At which strain along [0001] under uniaxial stress does the uniaxial stress of Si4SnC5 (P3m1) reach -5.048 GPa, within 0.900 GPa? Calculations with PBEsol in VASP 6.6.1 should answer this. Keep in mind that runs are restricted to -2, -1, +1 and +2 %.

The first run, at +1 %, gives 4.650 GPa. The value so far is too high. Since more stretching needs more tensile stress, the next setting to try is -1 %. It gives -4.800 GPa. This meets the target, and we stop.